**Search over biaxial strain in the (001) plane for a target volume per atom in TiN (rock salt)**

The objective was a volume per atom of 9.13 Å³ (tolerance 0.05 Å³) for TiN (rock salt), adjusted through the biaxial strain in the (001) plane. Runs were done in LAMMPS with MEAM. The calculations could be set up at -4.5, -3, -1.5 and 0 % and at no other settings.

Run one was done at 0 % and gave 9.52 Å³.

The last result was too high. The next setting, −1.5 %, was chosen on the side indicated by the fact that stretching a crystal usually gives it more volume. It gave 9.28 Å³.

The last two runs, joined by a straight line, indicated about −2.4 %. At −3 %, the closest available, the result was 9.04 Å³.

Between the neighbouring settings −3 % and −1.5 % the result crossed 9.13 Å³, but no available setting came within the tolerance. The best result was 9.04 Å³, from −3 %. A linear estimate placed the crossing near −2.4 %.

All runs from the steps above were collected in the table below, earliest first.

| strain (%) | volume per atom (Å³) |
|---|---|
| 0 | 9.52 |
| −1.5 | 9.28 |
| −3 | 9.04 |